# Search among crystals of space group Cm for a given density

The question is which of 10 crystals of space group Cm reaches a density of 4.67 g/cm³ to within 0.06 g/cm³. Candidates are calculated one after another with SCAN in VASP 6.6.1. Below is the known mean atomic mass of every candidate.

```
candidate   mean atomic mass (u)
GaIn5As5N                  86.04
ScAl2InO6                  30.97
Sn4Pb2Se5S                109.68
Al3GaIn4N8                 45.13
AlInS3                     47.60
YSc3AlN5                   32.08
Al3GaIn2N6                 38.70
BiAsSe4                    99.96
AlInSe3                    75.74
AlInO3                     37.96
```

The choice is guided by earlier results for crystals of space group Cm: in most of them, a higher mean atomic mass is accompanied by a higher density. Al3GaIn2N6 is calculated first, giving a density of 5.30 g/cm³. Since the value lies above the target, ScAl2InO6 is chosen for its lower mean atomic mass of 30.97 u. Its result is 4.66 g/cm³. This crystal meets the target of 4.67 g/cm³, which concludes the search after two runs.